InP (zinc blende): biaxial strain in the plane normal to [111] required for a given volume per atom

We seek the biaxial strain in the plane normal to [111] that brings the volume per atom of InP (zinc blende) to 24.2 Å³, within 0.1 Å³, using LDA calculations in the unnamed code. Restriction: the setting is limited to -1.67, 0, +0.83, +1.67 and +2.5 %.

Run 1 (+2.5 %): 25.6 Å³. The value so far is too high. Since stretching a crystal usually gives it more volume, the next setting is +1.67 %, on the side this indicates. It gives 25.3 Å³. A straight line through the last two runs reaches the target at about -1.37 %. The nearest available setting is -1.67 %, which gives 24.2 Å³. That meets the target of 24.2 Å³ within the tolerance, so no further run is needed.